The aim is a minimum direct gap of 1.395 eV for Li3Bi (P6_3/mmc), within 0.007 eV. The strain along [0001] under uniaxial stress required is searched for with G0W0@PBE in VASP. All calculations were performed on structures relaxed with PBE. No settings other than -2.4, -1.6, -0.8 and 0 % were considered in the runs.

The first calculation, at -0.8 %, results in 1.446 eV. The value exceeds the target, but the direction of change cannot be told from a single run. A further run at -1.6 % gives 1.497 eV. A linear estimate from the last two runs places the target at about 0.00 %, so the nearest available setting, 0 %, is used. It gives 1.394 eV. This result lies within the tolerance, so no further runs are made.